We look for a crystal with a change in volume per atom of 1.567 %, allowing 0.200 %, among 8 antimony-doped crystals. One candidate at a time is calculated with SevenNet-0 in SevenNet.

For each candidate, the distance to the site's neighbours is already known from previous calculations:

| candidate | crystal structure | defect | mean distance to neighbours (Å) |
|---|---|---|---|
| Si3N4 | P6_3/m | Sb-doped, cell of 28 atoms | 1.99 |
| Zn2SiO4 | I-42d | Sb-doped, cell of 28 atoms | 2.25 |
| Sn4SeS7 | R3m | Sb-doped, cell of 24 atoms | 2.60 |
| TaNbVN3 | P3m1 | Sb-doped, cell of 24 atoms | 2.41 |
| Ag2HgSiS4 | I-42m | Sb-doped, cell of 32 atoms | 2.68 |
| RuO2 | P4_2/mnm | Sb-doped, cell of 24 atoms | 2.04 |
| Ge3N4 | I-43d | Sb-doped, cell of 28 atoms | 2.06 |
| Y2Al3SiSn | Cm | Sb-doped, cell of 28 atoms | 2.97 |

Earlier data on antimony-doped crystals show a tendency that helps here. Those with a larger distance to the site's neighbours mostly have a smaller change in volume per atom, and the next candidate is chosen accordingly.

First calculated is Sb-doped Sn4SeS7, and the result is 0.122 %. The result falls short, and the next choice is Sb-doped Zn2SiO4, whose distance to the site's neighbours of 2.25 Å is smaller. It yields 4.276 %. Joining the last two results by a straight line, the target falls at a distance to the site's neighbours of roughly 2.48 Å. Among those left, Sb-doped TaNbVN3 with 2.41 Å is nearest, and its result is 2.212 %. No crystal was found. Taken together, the computed values and the search rule indicate that the wanted distance to the site's neighbours lies between 2.41 Å and 2.60 Å. None of the candidates not yet computed falls there. Of the crystals computed, Sb-doped TaNbVN3 came closest, with 2.212 %.